A target maximum zone-centre phonon frequency without LO shift among crystals that contain platinum

Among 16 crystals that contain platinum, we seek one with a maximum zone-centre phonon frequency without LO shift of 197.05 cm⁻¹, allowing a deviation of 5.00 cm⁻¹. Each candidate is calculated separately with EAM, using LAMMPS. The following table lists the candidates together with their mean atomic masses, which were available beforehand.

```
candidate              mean atomic mass (u)
Fe3Ni8Pt (C2/m)                       69.35
Fe6Co2NiPt3 (Amm2)                    91.41
Ni5Pd2Pt (Cmmm)                       87.67
AlCuPt (half-Heusler)                 95.20
NiPt2 (fluorite)                     149.62
FeNi3Pt4 (P4mm)                      126.53
PdPt2 (CdI2 type)                    165.53
NiCuPt (P3m1)                        105.77
Ni2PdPt (P4mm)                       104.72
Co2NiPdPt2 (C2/m)                    112.19
FeNi2Pt (Pmm2)                        92.08
Pd2Pt3 (C2/m)                        159.62
AlPt (P2_13)                         111.03
FePd2Pt (F-43m)                      115.94
Co3NiPdPt (Pmm2)                      89.50
Fe3Pt5 (Pm)                          142.87
```

For crystals that contain platinum, earlier results show that the mean atomic mass and the maximum zone-centre phonon frequency without LO shift mostly move in opposite directions, with a higher mean atomic mass usually meaning a lower maximum zone-centre phonon frequency without LO shift. This pattern guided which candidates were tried.

1. The search starts with Co3NiPdPt, whose maximum zone-centre phonon frequency without LO shift comes out at 276.20 cm⁻¹.
2. Being above the target, this calls for a higher mean atomic mass. The next candidate is therefore NiPt2, whose mean atomic mass of 149.62 u leads to 241.14 cm⁻¹.
3. That result is too high, so the next candidate is a crystal with a higher mean atomic mass: PdPt2, whose mean atomic mass is 165.53 u. It gives 176.77 cm⁻¹.
4. A straight line through the last two results puts the target at a mean atomic mass of about 160.52 u. Of the candidates left, Pd2Pt3 comes closest, with 159.62 u, and gives 193.44 cm⁻¹.

This crystal is the one that was looked for, and the search stopped here.